In this part I wanted to find out which of 8 films that contain germanium has an ionisation energy of 6.973 eV, within 0.100 eV. I calculated the ionisation energy for one candidate at a time with PBE+D3(BJ) in CP2K. The crystal structures used here had already been relaxed with PBEsol. I started from earlier calculations of the band gap, which I collected for all candidates in this table:

```
candidate         crystal structure              film  band gap (eV)
Si2GeSnC2(11-20)               P3m1             3.5 Å          0.571
Ge5Sn(010)                     Imm2   6.2 Å, H-capped          0.593
SiGeO4(010)                  P2_1/c             6.5 Å          2.945
Ge2SnO6(001)                   C2/c             5.3 Å          1.248
Ge2Sn(100)                     C2/m  12.6 Å, H-capped          0.255
Na3AlGeSe(010)                 Ima2            13.8 Å          0.470
GeSn(0001)                     R-3m   7.1 Å, H-capped          0.236
Ge3Sn(001)                     C2/m   7.2 Å, H-capped          1.068
```

Among films that contain germanium, a larger band gap mostly goes with a higher ionisation energy, according to earlier results. This helped me decide which candidate to try.

The search started with Na3AlGeSe(010), whose ionisation energy turned out to be 2.678 eV.

The value was too low. I therefore picked SiGeO4(010), with a larger band gap of 2.945 eV, and got 8.588 eV.

Because the result was too high, I looked for a smaller band gap and chose Ge2SnO6(001) at 1.248 eV. I got 6.973 eV.

This crystal is the one I was looking for, so the search ended there.